Finding the biaxial strain in the (001) plane that gives AlGa2As2P (Pm) a wanted strain normal to the plane

We want to find the biaxial strain in the (001) plane at which the strain normal to the plane of AlGa2As2P (Pm) reaches 0.748 %, within 0.100 %. To answer this, we run calculations with SevenNet-0 in SevenNet. We can only run the calculations at -2, -1, +1 and +2 %.

The search starts at +2 %, where the result is −1.433 %. So far the result is too low. We know that a crystal that is stretched in a plane usually gets thinner across it. This points to +1 %, which yields −0.732 %.

A straight line through the last two runs reaches the target at about −1.1 %. The nearest available setting is −1 %, which gives 0.730 %. The search stops here, with three runs in total, because this value matches 0.748 % closely enough.